The following runs, performed with PBEsol in VASP 6.6.1, seek the biaxial strain in the (001) plane that brings the band gap of CaSe (rock salt) to 1.83 eV, with a tolerance of 0.01 eV. Calculations are available only at the following settings: -1, 0, +1 and +2 %.

The search begins at 0 %, where the result is 1.88 eV.

The value is too high, and one run alone does not indicate how the setting should change. A second calculation at +1 % yields 1.91 eV.

The straight line defined by the last two runs meets the target at approximately -1.7 %. The next run is therefore made at -1 %, the nearest available setting, giving 1.82 eV.

With this result inside the tolerance, the search is complete after three runs.

For reference, all runs are summarised below in chronological order.

| strain (%) | band gap (eV) |
|---|---|
| 0 | 1.88 |
| 1 | 1.91 |
| -1 | 1.82 |